At which pressure does the volume per atom of BaCaHf2O6 (P4/mmm) come to 13.664 Å³, within 0.030 Å³? Calculations with PBEsol in ABINIT give the answer. Calculations are available only at the following settings: 0, 3, 6 and 9 GPa.

We start at 0 GPa, which gives 13.900 Å³.

At this point the result is too high. It is known that pressure lowers the volume per atom. The search therefore continues with 6 GPa, and the value becomes 13.459 Å³.

A straight line through the last two runs reaches the target at about 3.2 GPa. The nearest setting available is 3 GPa, which gives 13.670 Å³.

That is close enough to the target of 13.664 Å³, and the search ends after three runs.

The following table gathers the runs discussed above and keeps the order in which they were made.

```
pressure (GPa)  volume per atom (Å³)
0                             13.900
6                             13.459
3                             13.670
```